**Adjusting the volume per atom of In2CuAg3Sn2 (Pm) by varying the biaxial strain in the (100) plane**

The question is at which biaxial strain in the (100) plane the volume per atom of In2CuAg3Sn2 (Pm) reaches 21.633 Å³, within 0.020 Å³. Calculations with PET-OMat-S in UPET provide the answer. Calculations are available only at 0, +0.8, +1.6 and +2.4 %, so the search is confined to these settings.

Starting at 0 %, the calculation gives 21.540 Å³.

It is known that stretching a crystal usually gives it more volume. As the result so far was too low, the search continued with +1.6 %, yielding 21.752 Å³.

A straight line through the last two results reaches the target at about +0.70 %. The nearest available setting is +0.8 %, which gives 21.638 Å³.

That result falls within the tolerance, which brought the search to an end.